The search is for one of 8 crystals with the wurtzite structure with a band gap of 2.3 eV, give or take 0.1 eV. Each candidate is calculated in turn with r2SCAN+D3(BJ) in GPAW. For the geometry, an earlier relaxation with PBE was used. To guide the search, the mean atomic mass of each candidate is listed below:

```
candidate  mean atomic mass (u)
AlN                        20.5
GaN                        41.9
InN                        64.4
ZnS                        48.7
AlP                        29.0
ZnTe                       96.5
GaP                        50.3
AlSb                       74.4
```

Previous results give us a rule of thumb for crystals with the wurtzite structure. When their mean atomic mass is higher, their band gap is mostly smaller, and this guides the choice.

AlN goes first, and its band gap comes out at 4.8 eV. The value lies above the target. A crystal with a higher mean atomic mass should help, so InN (64.4 u) is next, giving 0.0 eV. The last two results, joined by a straight line, reach the target at a mean atomic mass of about 43.4 u. Among the remaining crystals, GaN is nearest with 41.9 u, giving 2.3 eV. This crystal fits the target of 2.3 eV, and the search ends here.